Crystals of space group Cm: screening by band gap

Search among 12 crystals of space group Cm for a band gap of 1.95 eV, tolerance 0.08 eV. Each candidate run separately with LDA in CP2K. Structures were relaxed beforehand with a different method, PBEsol.

Each candidate's mean atomic mass is already available. Here it is.

```
candidate   mean atomic mass (u)
YSc2Al3N6                     29
InAlSb2                       96
CoNi7SiGe7                    63
GaInN2                        53
ScGaO3                        33
Sc3AlInN5                     35
LaSb3O8                       53
YSc4In2N7                     43
AlB3As2P2                     34
B2PN                          17
Ge3TeSeS                      76
In2Cd3GeO8                    55
```

We pick using a trend seen before in crystals of space group Cm. Those with a higher mean atomic mass mostly have a smaller band gap. The trend is not assumed beyond crystals of space group Cm.

First candidate: CoNi7SiGe7. Band gap: 0.00 eV.

Too low a result points to a lower mean atomic mass, and B2PN, at 17 u, is calculated next, yielding 1.96 eV.

That matches the target of 1.95 eV. This is the crystal we looked for.